Finding the pressure that gives Ti2SnPb3O9 (Cmmm) a chosen mean nearest-neighbour distance

The mean nearest-neighbour distance of Ti2SnPb3O9 (Cmmm) is to reach 2.1071 Å within 0.0008 Å. The pressure needed is found by calculations with PET-OMat-S in UPET. The available settings are limited to 0, 1.5, 3 and 4.5 GPa.

At 0 GPa: 2.1168 Å.
The value so far is too high. Since pressure usually brings the atoms closer together, the next setting is 3 GPa, which gives 2.1094 Å.
A straight line through the last two results points to about 3.9 GPa. The nearest setting, 4.5 GPa, gives 2.1054 Å.
The target 2.1071 Å lies between the results for 3 GPa and 4.5 GPa, yet both miss the tolerance. The nearest is 4.5 GPa, at 2.1054 Å. Interpolating linearly gives roughly 3.9 GPa.

The runs described above, in order:

```
pressure (GPa)  mean nearest-neighbour distance (Å)
0                                            2.1168
3                                            2.1094
4.5                                          2.1054
```